**Silicon-doped crystals that contain tellurium: a search on substitution energy**

Which of 8 silicon-doped crystals that contain tellurium gives a substitution energy of 1.03 eV? We accept results within 0.05 eV. Calculations use MACE-MPA-0 in MACE 0.3.16, one candidate at a time.

Earlier calculations cover the distance to the site's neighbours of each candidate. The values are collected in this table.

\begin{tabular}{lrrr}
\hline
candidate & crystal structure & defect & mean distance to neighbours (Å) \\
\hline
Ga2Te3 & I4\_1md & Si-doped, cell of 30 atoms & 2.56 \\
AlCuTeS & I2\_12\_12\_1 & Si-doped, cell of 32 atoms & 2.41 \\
GaIn2Te2Se & P3m1 & Si-doped, cell of 24 atoms & 2.82 \\
MnPTe3 & – & Si-doped, sheet, cell of 30 atoms & 2.44 \\
BeTe & zinc blende & Si-doped, cell of 54 atoms & 2.33 \\
Sb2Te2S & – & Si-doped, sheet, cell of 30 atoms & 2.96 \\
InCdSbTe & R3m & Si-doped, cell of 28 atoms & 2.59 \\
ZnGa2Te4 & I-4 & Si-doped, cell of 35 atoms & 2.57 \\
\hline
\end{tabular}

We pick candidates using earlier results for silicon-doped crystals that contain tellurium. In that group, a larger distance to the site's neighbours mostly means a lower substitution energy.

Candidate 1 is Si-doped BeTe. It gives 2.62 eV. Too high. We move to a larger distance to the site's neighbours and try Si-doped InCdSbTe (2.59 Å). The result is 1.05 eV. This crystal matches the target within the tolerance. The search is done.